### Search for a specified mean nearest-neighbour distance in crystals of space group I4mm

The aim is to find, among 13 crystals of space group I4mm, one whose mean nearest-neighbour distance equals 2.01 Å within 0.03 Å. Candidates are calculated one at a time with SevenNet-l3i5, using SevenNet.

The mean atomic mass of each candidate is already known and is listed below.

| candidate | mean atomic mass (u) |
|---|---|
| YGaInN3 | 53 |
| HfNb2Mo2N5 | 63 |
| Zr4Ti4Ag3Au | 90 |
| KYIrO4 | 55 |
| BaCuSnS4 | 64 |
| Sr3HfTiO7 | 50 |
| CaLaScO4 | 41 |
| TaNbMoC3 | 68 |
| ZrTiPb2O6 | 65 |
| SrLaAlO4 | 45 |
| TaNb2CN2 | 68 |
| Zr4Ti4CdAg3 | 83 |
| LuYMgO4 | 50 |

Earlier results for crystals of space group I4mm show that those with a higher mean atomic mass mostly have a larger mean nearest-neighbour distance. This guides the choice of candidates.

As the first candidate, Zr4Ti4CdAg3 has a mean nearest-neighbour distance of 2.90 Å. Since the result exceeds the target, the next candidate has a lower mean atomic mass. This is CaLaScO4 (41 u), which gives 2.03 Å. This crystal is therefore the one sought, found after two runs.